**Searching films that contain arsenic for a chosen electron affinity**

We look for the crystal among 11 films that contain arsenic whose electron affinity is 4.016 eV, within 0.040 eV, and calculate the electron affinity of one candidate at a time with RPBE in GPAW. A prior relaxation with PBE supplies the crystal structures for these calculations.

Earlier calculations supply the band gap for all candidates, and the table below lists them.

```
candidate         crystal structure                    film  band gap (eV)
Al2Ga2AsP3(010)                  Cm                   7.8 Å          1.776
Cd2AsCl(11-20)                 P3m1                   9.0 Å          0.864
Ga2AsP(110)                  Pmc2_1                   6.9 Å          1.477
Ga2AsN(11-20)                  P3m1                   5.4 Å          0.579
InAs(10-10)                wurtzite                  15.1 Å          0.470
Ga3AsP2(010)                   Imm2                  11.8 Å          1.103
AlAs(110)               zinc blende                   4.1 Å          2.027
RbAsF6(11-20)                   R-3                   7.8 Å          5.270
Al5GaAs4P2(010)                  Cm                   6.0 Å          0.366
AlIn2AsP2(11-20)               P3m1                   4.2 Å          2.064
Ge15As2N18(0001)                  –  8 Å, As at the surface          0.890
```

The choice follows a trend from earlier results for films that contain arsenic: those with a larger band gap mostly have a smaller electron affinity. A calculation for Al2Ga2AsP3(010), the first candidate, yields 3.770 eV. To raise the result, the next candidate is Ga3AsP2(010), whose band gap of 1.103 eV is smaller. It gives 3.978 eV. With this result, the search has found the crystal it looks for.